To find the strain along [100] under uniaxial stress that gives SiGe2Pb (P-4m2) a density of 6.117 g/cm³ (within 0.005 g/cm³), I ran Quantum ESPRESSO with PBEsol at several settings. Keep in mind that the settings are limited to -1.2, 0, +1.2 and +2.4 %.

First I tried +1.2 %. The result was 6.083 g/cm³. The value is too low. From physics, stretching a crystal usually lowers its density. So the next run uses 0 %. The result is 6.120 g/cm³. This lies within the tolerance of the target. The search took two runs. Interpolating between runs, exactly 6.117 g/cm³ would be reached at about +0.10 %.